## Finding the strain along [001] under uniaxial stress at which AlRu (CsCl type) has the required volume per atom

At which strain along [001] under uniaxial stress does the volume per atom of AlRu (CsCl type) reach 13.479 Å³, within 0.010 Å³? This is answered with PBE calculations in VASP 6.6.1. The accessible settings are limited to -2.4, -1.2, 0, +1.2 and +2.4 %, and no intermediate values can be run.

At +2.4 %, the first run gives 13.667 Å³.

So far the result is too high, and stretching a crystal usually gives it more volume. This points to +1.2 % as the next setting, which yields 13.605 Å³.

From a linear estimate through the last two runs, the target lies near -1.2 %. The run at -1.2 %, the closest available, gives 13.485 Å³.

This is within the tolerance of the target, and the search ends.